I want the biaxial strain in the (100) plane at which NaLi3H4 (Pmmm) has an in-plane stress of 0.72 GPa, to within 0.10 GPa. To find it, I run PBEsol calculations in GPAW. I can only carry out calculations at -1.5, -0.75, +0.75 and +1.5 % and at no other setting.

Starting at −0.75 %, I get −0.70 GPa. So far the value is too low. From physics, more stretching needs more tensile stress. I therefore continue with +1.5 %, and the result is 1.29 GPa.

A straight line through the last two runs reaches the target at about +0.86 %. The nearest available setting is +0.75 %, which gives 0.66 GPa. With this I have met the target of 0.72 GPa after three runs.